Screening densities of crystals of two elements

The aim is a density of 3.09 g/cm³, within 0.20 g/cm³, among 9 crystals of two elements. Each candidate gets its own PBE calculation in the unnamed code.

The mean atomic mass of each candidate is already known and is listed below.

| candidate | mean atomic mass (u) |
|---|---|
| Sc3Be (Cu3Au type) | 36.0 |
| Tl2Re (rutile) | 198.3 |
| InAs (Pmma) | 94.9 |
| BaY2 (CdI2 type) | 105.0 |
| Si3As (Fm-3m) | 39.8 |
| CoSi2 (P4/mmm) | 38.4 |
| Na3N2 (P6/mmm) | 19.4 |
| Sn2Pb (I4/mmm) | 148.2 |
| TeO2 (fluorite) | 53.2 |

Within crystals of two elements, earlier results mostly pair a higher mean atomic mass with a higher density. The selection follows this.

1. Starting with BaY2, the result is 4.51 g/cm³.
2. Above target, so the next pick is InAs, whose mean atomic mass, 94.9 u, is lower. Result: 6.52 g/cm³.
3. InAs moves the value away from the target, contrary to the rule of thumb. The mean atomic mass alone does not decide the outcome, so the search continues. With the value too high, Sc3Be comes next for its lower mean atomic mass of 36.0 u, and it gives 2.98 g/cm³.

Found it. This crystal meets the tolerance after three runs.